## WMoSe4 (P-6m2): finding the biaxial strain in the (0001) plane that gives the wanted minimum direct gap

We calculate the minimum direct gap of WMoSe4 (P-6m2) with PBE+D3(BJ) in GPAW at several values of the biaxial strain in the (0001) plane, and stop when it reaches 1.17 eV within 0.02 eV. We restrict the search to -1.6, -0.8, 0, +0.8 and +1.6 %, since the setup allows runs at these settings only.

The first result is 1.32 eV, at 0 %. Too high so far. To learn which way to go, we add a run at -0.8 %, which gives 1.40 eV.

Drawing a straight line through the last two results, we expect the target at about +1.50 %. The closest setting we can use is +1.6 %, which gives 1.17 eV. The value is close enough to 1.17 eV, so no further runs follow.